Search over thickness of a film with (001) faces for a target ionisation energy of LiAlO2 (P4_12_12)

Target: ionisation energy of LiAlO2 (P4_12_12) equal to 6.398 eV, within 0.002 eV. The thickness of a film with (001) faces needed is found from PBEsol+D3 calculations in SIESTA. The crystal structures had been relaxed beforehand with PBEsol. The available settings are limited to 4.7, 7.8, 11 and 14.1 Å.

At 7.8 Å, 6.376 eV is obtained. Too low, but one run does not show which way to go. At 4.7 Å, 6.160 eV is obtained.

Since the last step was in the wrong direction, the next run is at 14.1 Å: 6.399 eV. This falls within the tolerance, so no further settings were tried.